Among 10 crystals of space group P3m1, the question is which has a net spin moment per atom of 0.30 μB, within 0.01 μB. To answer it, candidates are calculated in turn with r2SCAN+rVV10 in VASP. The crystal structures were relaxed beforehand with rev-vdW-DF2, a different method from the one used for the values here. The table below lists the density of states near the Fermi level of each candidate, taken from earlier calculations.

```
candidate  DOS within 0.2 eV of the Fermi level (states/eV per atom)
ReSnS4                                                           0.4
PtReSnS6                                                         0.2
VGe2SbTe5                                                        0.4
HfVPtSe6                                                         0.3
HfReTe4                                                          0.5
Re2Te3Se                                                         0.5
ZrVPtSe6                                                         0.3
TiVPtSe6                                                         0.4
CuGe2SnO5                                                        0.2
ZrTiVS6                                                          0.2
```

To choose among the candidates, we use what earlier results for crystals of space group P3m1 show: a higher density of states near the Fermi level mostly comes with a larger net spin moment per atom. The first candidate is TiVPtSe6, with a net spin moment per atom of 0.13 μB. Since the result lies below the target, we turn to a crystal with a higher density of states near the Fermi level. This is HfReTe4, at 0.5 states/eV per atom, and it gives 0.30 μB. This is close enough to 0.30 μB, so this crystal is the answer to the search.